Using r2SCAN in VASP, we calculate the minimum direct gap of candidates from a set of 11 crystals of four elements, one at a time, until one lies within 0.10 eV of 0.63 eV. Structure relaxation was done beforehand, using PBE.

We already know the mean atomic mass of all candidates. Here it is:

```
candidate	structure	mean atomic mass (u)
K2La2Ti3O10	I4/mmm	38.80
ZrTiPb2O6	Amm2	64.95
Lu2TaNbO8	C2	62.65
LaTa2AlO8	C2	54.65
CaMoGeO6	P312	33.85
RbNaSn2I6	P4/mmm	110.73
K2SnPbCl6	P4/mmm	61.68
AlGaInP3	Imm2	50.74
AlGa2In2Sb5	Imm2	100.49
In8Te6SeS	Cmm2	112.20
Cs2LiAlI6	P4/mmm	106.11
```

The choice is guided by what earlier results show for crystals of four elements: where the mean atomic mass is higher, the minimum direct gap is mostly smaller.

1. The search begins with K2La2Ti3O10. Its minimum direct gap is 2.67 eV.
2. We are above the target. The next crystal, ZrTiPb2O6, has a higher mean atomic mass (64.95 u) and gives 2.72 eV.
3. The result for ZrTiPb2O6 breaks the rule of thumb, a reminder that the mean atomic mass is not the only factor. The search continues. To bring the result down, we choose Cs2LiAlI6, whose mean atomic mass of 106.11 u is higher. Its result is 0.79 eV.
4. A linear estimate from the last two results points to a mean atomic mass of roughly 109.52 u. The closest candidate left is RbNaSn2I6, at 110.73 u, which gives 0.57 eV.

Its value is close enough to 0.63 eV, which makes it the crystal we wanted. The search took four runs.